Which of 11 films with (010) faces has an ionisation energy of 5.075 eV, within 0.090 eV? The ionisation energy is calculated with PBEsol in VASP 6.6.1, one candidate at a time. Earlier calculations give the mean nearest-neighbour distance for every candidate, as listed below.

```
candidate         crystal structure                     film  mean nearest-neighbour distance (Å)
ZrHfSeO3(010)                     –  10 Å, Se at the surface                               2.1990
Sb2TeSeS(010)                P2_1/m                    8.1 Å                               2.5644
Ag3SnP7(010)                 P2_1/m                   16.5 Å                               2.2811
Si2CSO(010)                      Cc                    6.2 Å                               1.7818
YNbO4(010)                     C2/c                   16.4 Å                               1.9350
PbTe(010)                         –   8 Å, Te at the surface                               3.0639
PbSO3(010)                   P2_1/m                    5.3 Å                               1.7054
HfSnO4(010)                  P2_1/m                    3.4 Å                               1.9801
Y3AlO6(010)                      Cm                    6.9 Å                               2.0001
Al2Ga3Sb4As(010)                 Cm                    8.6 Å                               2.5666
La3B3Se2O7(010)                   –   8 Å, Se at the surface                               1.6505
```

Earlier results for films with (010) faces show that those with a larger mean nearest-neighbour distance mostly have a lower ionisation energy. This trend guided the choice of candidates. A first calculation for Al2Ga3Sb4As(010) yields 4.748 eV. Since the value is below the target, Sb2TeSeS(010) is chosen for its smaller mean nearest-neighbour distance of 2.5644 Å. Its result is 4.975 eV. With the value too low, the next candidate is Ag3SnP7(010), with a smaller mean nearest-neighbour distance (2.2811 Å). It yields 5.107 eV. This crystal satisfies the target, and no further candidates are needed.